For CuSn3O4 (P4mm), which pressure gives a volume per atom of 15.563 Å³ within 0.100 Å³? Calculations with rev-vdW-DF2 in VASP decide. Restriction: the setting is limited to 0, 1.5, 3 and 6 GPa.

Starting at 0 GPa: 16.751 Å³. The value is too high. Given that pressure lowers the volume per atom, the appropriate next setting is 3 GPa. The run with 3 GPa gives 15.493 Å³. This is close enough to the target, and the search ends here after two runs.